Calculations with PBE in VASP determine the ionisation energy of 13 films that contain cadmium, one at a time, until one comes to 4.862 eV, within 0.040 eV.

Earlier calculations give the band gap for every candidate, as listed below.

| candidate | crystal structure | film | band gap (eV) |
|---|---|---|---|
| Zn3CdO4(11-20) | P3m1 | 6.7 Å | 1.10 |
| MgCd2SeS2(11-20) | P3m1 | 4.2 Å | 2.41 |
| Zn3Cd2Te2S3(11-20) | R3m | 4.2 Å | 2.35 |
| Cs2CdCl4(100) | I4/mmm | 8.1 Å | 3.03 |
| Cd3Te2S(100) | I-4m2 | 9.1 Å | 1.16 |
| MgCd2O3(11-20) | P3m1 | 5.2 Å | 1.17 |
| Zn4CdTe4S(100) | Imm2 | 8.7 Å | 1.72 |
| MnCdS2(100) | Pmn2_1 | 6.1 Å | 0.60 |
| Be2Cd2TeS3(11-20) | P3m1 | 7.8 Å | 1.64 |
| Zn2CdSe3(11-20) | P3m1 | 4.2 Å | 2.16 |
| Be3CdTe2S2(11-20) | R3m | 5.9 Å | 1.60 |
| Zn4CdSe4S(100) | Imm2 | 8.2 Å | 1.80 |
| CdGe2Te3(11-20) | – | 13 Å, Cd at the surface | 0.45 |

For films that contain cadmium, earlier results link the band gap to the ionisation energy: where the band gap is larger, the ionisation energy is mostly higher. The choice of candidates follows this.

1. Zn4CdSe4S(100) comes first and gives an ionisation energy of 5.803 eV.
2. The target lies below this value, so CdGe2Te3(11-20), at a smaller band gap of 0.45 eV, is calculated next: 4.684 eV.
3. Linear estimation places the target at a band gap near 0.66 eV. Among the candidates left, MnCdS2(100) lies nearest, at 0.60 eV, and its result is 4.881 eV.

This crystal satisfies the target, and no further candidates are needed.